At which share of B replaced by Al does the lattice parameter a of B6O (R-3m) reach 7.458 Å, within 0.090 Å? We answer this with MACE-MPA-0 calculations in MACE. Runs can be performed at 0, 16.7, 66.7, 83.3 and 100 %, but not at any intermediate setting.

Our first run is at 0 % and gives 5.379 Å. The first run used an end setting of the range and gave a value that is too low, so only settings on one side remain. We therefore continue with 16.7 %, which gives 5.950 Å. Fitting a straight line to the last two runs gives about 61 %. Running at 66.7 %, the nearest setting, yields 6.781 Å.

We moved in the right direction but fell short, and try 83.3 % next. It gives 7.192 Å. A linear estimate from the last two results points to about 94 %, so we run at 100 % and obtain 7.421 Å. The result falls within the tolerance, and no further runs are needed.

Below is a summary of every run so far, listed in the order they were done.

```
share replaced (%)  a (Å)
0                   5.379
16.7                5.950
66.7                6.781
83.3                7.192
100                 7.421
```